The question here is at which biaxial strain in the (0001) plane the density of ScInN2 (R-3m) reaches 6.82 g/cm³, within 0.01 g/cm³. We answer it with PBEsol calculations in the unnamed plane-wave code. Only the following settings are available for runs: -2.4, -1.6, -0.8 and 0 %.

The first run, at 0 %, gives 6.58 g/cm³.

The current result is too low. It is known that stretching a crystal usually lowers its density, so the search continues with -0.8 %. This gives 6.66 g/cm³.

From the last two runs, a linear estimate lands at about -2.40 %. The closest setting we have is -2.4 %. There the value is 6.82 g/cm³.

The result falls within the tolerance, which completes the search.